Using HSE06 in VASP, we look for the strain along [110] under uniaxial stress that brings the uniaxial stress of AlAgSe2 (I-42d) to −0.396 GPa, allowing a tolerance of 0.090 GPa. No settings other than -1.6, -0.8, +0.8 and +1.6 % were considered in the runs.

The first run, at −1.6 %, gives −0.906 GPa.

The current value is too low, and the physics offers a clear guide here: more stretching needs more tensile stress. Following this, the search turns to −0.8 %, where the value is −0.455 GPa.

This meets the target of −0.396 GPa within the tolerance, which concludes the search after two runs.